The question here is at which biaxial strain in the (001) plane the birefringence of SrCa2F6 (I4/mmm) reaches 0.013, within 0.001. Calculations with r2SCAN+D3(BJ) in the unnamed code are used to answer it. Only the settings -2, -1, 0, +1 and +2 % can be used for the calculations.

A first run at 0 % gives 0.002. The value is below the target. With only one run it is not yet clear which direction raises it, so the next run is at +1 %, which gives -0.003.

The straight line through the last two points crosses the target at about -2.2 %. Running at -2 %, the closest available setting, gives 0.013. The run at -2 %, with 0.013, meets the target of 0.013. This took three runs in total.

For reference, all runs are collected in the following table in the order they were made.

| strain (%) | birefringence, extraordinary less ordinary index |
|---|---|
| 0 | 0.002 |
| 1 | -0.003 |
| -2 | 0.013 |